I searched for the strain along [010] under uniaxial stress at which the minimum direct gap of Ga2O3 (C2/m) comes to 2.10 eV, with a tolerance of 0.01 eV, running PBEsol in VASP 6.6.1. I can only run the calculations at 0, +1.2, +2.4 and +3.6 %, so the answer has to come from one of those settings.

At +1.2 % the first calculation gives 2.18 eV. This is above the target, but one run isn't enough to know where to go, so the second run was at +2.4 %, giving 2.12 eV.

That moves toward the target but falls short, so I pushed on to +3.6 %. The result is 2.06 eV. The target of 2.10 eV lies between the results for +2.4 % and +3.6 %, which are neighbouring settings, but neither result is within the tolerance. The closer one is +2.4 %, with 2.12 eV. A straight line between the two results reaches the target at about +2.8 %.

I've put every run from above into the table below, in chronological order.

```json
[
  {"strain (%)": 1.2, "minimum direct gap (eV)": 2.18},
  {"strain (%)": 2.4, "minimum direct gap (eV)": 2.12},
  {"strain (%)": 3.6, "minimum direct gap (eV)": 2.06}
]
```